Among 12 films with (100) faces that contain indium, find one with a surface energy of 0.399 J/m² (tolerance 0.040 J/m²). Calculations: PET-MAD-S 1.6 in UPET, one candidate per run. Previous calculations provide the mean nearest-neighbour distance for each candidate, listed below.

```
candidate,crystal structure,film,mean nearest-neighbour distance (Å)
InAgSe2(100),P4/nmm,3.9 Å,2.561
Ga2InN3(100),Cmc2_1,9.9 Å,1.932
InPd2As(100),Pmn2_1,3.5 Å,2.500
In2CuPS2(100),I-4m2,4.0 Å,2.374
GaIn4Sb5(100),Imm2,6.8 Å,2.755
GaIn4P5(100),Imm2,4.1 Å,2.418
In4CuAg(100),I422,10.1 Å,2.738
In2TeS(100),Pmn2_1,8.5 Å,2.576
Ga2InSbAs2(100),Imm2,6.3 Å,2.512
GaInO3(100),C2/m,19.1 Å,1.901
GaInN2(100),Pmn2_1,8.4 Å,1.954
In(100),I4/mmm,6.7 Å,3.246
```

Among films with (100) faces that contain indium, those with a larger mean nearest-neighbour distance have mostly had a lower surface energy in earlier results. That guides which candidate to try.

Ga2InSbAs2(100) goes first and gives a surface energy of 0.578 J/m².

Since the value is too high, the next candidate is In4CuAg(100), whose mean nearest-neighbour distance is larger (2.738 Å). Result: 0.592 J/m².

That went against the rule of thumb: In4CuAg(100) is further from the target, so more than the mean nearest-neighbour distance matters. Since the value is too high, the next candidate is GaIn4Sb5(100), whose mean nearest-neighbour distance is larger (2.755 Å). Result: 0.498 J/m².

Too high. A larger mean nearest-neighbour distance should help, so In(100) (3.246 Å) comes next and yields 0.409 J/m².

So this one matches 0.399 J/m², and the search ends here.